Calculations with PET-OMat-S in UPET 0.3.1 are used to find the biaxial strain in the (001) plane that brings the density of TiPdSi2 (Pmc2_1) to 5.75 g/cm³, within 0.01 g/cm³. Calculations can be done at -1.5, 0, +1.5 and +3 % and at no other setting.

The first run, at -1.5 %, gives 5.89 g/cm³. It is known that stretching a crystal usually lowers its density. With the current value too high, the search continues at +1.5 %, which yields 5.78 g/cm³.

A straight line through the last two runs reaches the target at about +2.3 %. The nearest setting available is +3 %, which gives 5.74 g/cm³. With this value the target of 5.75 g/cm³ is met, and no further run is needed.